Problem: for HgS (zinc blende), which share of Hg replaced by Cd brings the mean nearest-neighbour distance to 2.5285 Å within 0.0020 Å? Each trial is a PBEsol calculation in GPAW 26.7.0. The search is restricted to 0, 25, 50, 75 and 100 %, since no other settings can be run.

Run 1, at 75 %, gives 2.5232 Å. Too low. A single run does not tell the direction, so we try 100 % as well and get 2.5189 Å. A linear estimate gives about 44 %. The nearest setting that can be run is 50 %. It gives 2.5280 Å. Close enough to 2.5285 Å, within the tolerance. Done.